The aim was to find the pressure that brings the volume per atom of ZnTe (zinc blende) to 27.003 Å³, within 0.050 Å³. The calculations used PBEsol in GPAW. The calculations are limited to 0, 0.5, 1, 1.5 and 2 GPa.

We started at 2 GPa and obtained 26.757 Å³. So far the result is too low. It is known that pressure lowers the volume per atom. The search therefore moves to 1 GPa. There the value is 27.222 Å³. Drawing a straight line through the last two results gives about 1.47 GPa for the target. The closest setting available, 1.5 GPa, gave 26.984 Å³. This lies within the tolerance of the target value. No further runs are needed.